The question is at which biaxial strain in the (001) plane the in-plane stress of Co3Ni2IrRu2 (Pmmm) reaches 4.29 GPa, within 0.50 GPa. We answer it with PET-OMat-S calculations in UPET. Keep in mind that the calculations are available at -1.5, -0.75, +0.75 and +1.5 % and at no other settings.

The first run, at -1.5 %, gives -5.22 GPa.
At this point the result is too low. It is known that more stretching needs more tensile stress. Following that, the next run uses -0.75 %, and the value there is -2.52 GPa.
The last change helped but fell short. Pushing on to +0.75 % yields 2.33 GPa.
The last two runs suggest, by a straight line, a setting of about +1.36 %. At +1.5 %, the closest available, the result is 4.45 GPa.
This falls inside the tolerance, so no further runs are needed. In total the search took four runs.